Share of As replaced by P as a control on the mean nearest-neighbour distance of HfNi4As2 (P4_2/mnm)

We ask at which share of As replaced by P the mean nearest-neighbour distance of HfNi4As2 (P4_2/mnm) reaches 2.3812 Å, within 0.0100 Å, and answer this with PET-OMat-S calculations in UPET 0.3.1. It should be kept in mind that the calculations were restricted to 0, 25, 50, 75 and 100 %.

At 50 %, the initial run returns 2.3348 Å. As the result is too low and the direction of change is not yet known, a second calculation at 75 % follows, giving 2.3126 Å. The direction of that step was wrong. Trying 0 % on the other side instead, the result is 2.4086 Å. A straight line through the last two runs reaches the target at about 21 %. The nearest available setting is 25 %, which gives 2.3607 Å. It is not possible to reach 2.3812 Å within the tolerance with the available settings. The two neighbouring settings 0 % and 25 % give results on either side of it, the closer being 25 % at 2.3607 Å. Taking a straight line between them, the target would correspond to about 14 %.